For ZrTaCN (P3m1), I searched for the strain along [1-100] under uniaxial stress that sets its density to 10.201 g/cm³, within 0.010 g/cm³, using PET-OMat-S in UPET. I could only run the calculations at -2.4, -1.2, 0, +1.2 and +2.4 %, so the answer has to come from those settings.

I started at 0 % and got 10.273 g/cm³. So far the value was too high. It is well established that stretching a crystal usually lowers its density, so the next setting to try was +2.4 %, and it gave 10.135 g/cm³. By a straight line through the last two points, the target should lie around +1.3 %. At +1.2 %, the nearest setting, the result is 10.203 g/cm³. That meets the target: at +1.2 %, the value is 10.203 g/cm³, after three runs in total.